## The ionisation energy of films that contain beryllium and the search for a target value

The task is to find, among 9 films that contain beryllium, a crystal with an ionisation energy of 5.45 eV within 0.08 eV. We calculate one candidate after another with PBE, using SIESTA. The table below lists the band gap for each candidate, taken from earlier calculations.

\begin{tabular}{lrrr}
\hline
candidate & crystal structure & film & band gap (eV) \\
\hline
BeO(11-20) & wurtzite & 10.8 Å & 6.45 \\
Be3CdTe2S2(11-20) & R3m & 7.8 Å & 2.12 \\
NaBeAs(11-20) & P6\_3/mmc & 9.6 Å & 1.48 \\
BeGeAs2(11-20) & R3m & 9.7 Å & 0.23 \\
BeSiN2(110) & I-42d & 5.8 Å & 2.87 \\
BeSe(11-20) & wurtzite & 14.6 Å & 3.32 \\
ZnBeO2(110) & I-42d & 4.6 Å & 2.83 \\
LiBeAs(100) & P4/nmm & 7.5 Å & 1.32 \\
MgBe3O4(11-20) & P3m1 & 4.3 Å & 3.90 \\
\hline
\end{tabular}

For films that contain beryllium, earlier results link a larger band gap to a higher ionisation energy in most cases, and this guides the choice.

The search opens with BeO(11-20), which gives 7.79 eV. Since the last value is too high, the next candidate is ZnBeO2(110), with a smaller band gap of 2.83 eV. We obtain 6.08 eV. A straight line through the last two results places the target at a band gap of about 1.50 eV. Of the remaining candidates, NaBeAs(11-20) comes closest (1.48 eV), and it gives 4.42 eV. A linear estimate from the last two results points to a band gap of about 2.32 eV. Be3CdTe2S2(11-20) comes closest among those left, with 2.12 eV, and gives 5.46 eV. This matches 5.45 eV within the tolerance, so the search ends here after four runs.